Search among 10 indium-doped crystals for a substitution energy of 4.472 eV within 0.200 eV, calculating one candidate at a time with PET-OMat-S+D3(BJ) in UPET. From earlier calculations, the candidates have the following changes in volume per atom.

```
candidate   crystal structure                                                              defect  change in volume (%)
PbTiO3                   P4mm                                          In-doped, cell of 30 atoms                 −1.00
SnSiO4                   Cmmm                                          In-doped, cell of 24 atoms                  1.56
SiC                    P6_3mc  In-doped, +1% biaxial strain in the (0001) plane, cell of 32 atoms                  1.41
ZrHf3O8                 P-42m                                          In-doped, cell of 48 atoms                  1.35
AlGa5As6                 P3m1                                          In-doped, cell of 36 atoms                  1.23
Zn2Hg2SeS3               P3m1                                          In-doped, cell of 48 atoms                  1.10
ZnSnP2                  I-42d                                          In-doped, cell of 32 atoms                  0.04
Mo2SeS3                  C2/m                                          In-doped, cell of 24 atoms                  3.13
AlN                  P6_3/mmc                                          In-doped, cell of 32 atoms                  3.60
MgZnO2                     P2                                          In-doped, cell of 32 atoms                  3.87
```

Earlier results for indium-doped crystals show that those with a larger change in volume per atom mostly have a higher substitution energy. This guides the choice.

Run 1 is In-doped SnSiO4, with substitution energy at 2.069 eV.

That is too low, so the next candidate has a larger change in volume per atom: In-doped Mo2SeS3, with 3.13 %. It gives 4.521 eV.

This crystal meets the target of 4.472 eV within tolerance. Search ends.